Aim: find the biaxial strain in the (0001) plane at which Ga2SeS (P6_3mc) has a band gap of 1.690 eV, within 0.009 eV. Calculations with r2SCAN+D3(BJ) in GPAW 26.7.0. Runs can be set up at -1.5, -1, -0.5 and 0 %. Intermediate settings are not possible.

The first calculation, at 0 %, yields 1.665 eV. The starting setting was the end of the available range, and its value was too low. The search can move in one direction only. Next: -1 %, giving 1.758 eV.

A straight line through the last two runs reaches the target at about -0.27 %. Nearest available setting -0.5 %: 1.711 eV. Search ended without a match. The results for -0.5 % and 0 %, which are neighbouring settings, lie on either side of 1.690 eV, both outside tolerance. -0.5 % is closest at 1.711 eV. Interpolated setting for the target: about -0.27 %.